Question: for which pressure is the mean nearest-neighbour distance of GeBiSbTe4 (I-4m2) equal to 3.0435 Å, within 0.0030 Å? I settle it with calculations at the PW91 level in SIESTA 5.4.2. I can only carry out calculations at 0, 0.5, 1 and 2 GPa and at no other setting.

At 0 GPa I obtain 3.0733 Å.
With the value too high, I use the fact that pressure usually brings the atoms closer together and pick 0.5 GPa next. This gives 3.0601 Å.
From the last two points, a straight line gives roughly 1.13 GPa. The closest setting I can use is 1 GPa, and it gives 3.0452 Å.
With this I have met the target of 3.0435 Å after three runs.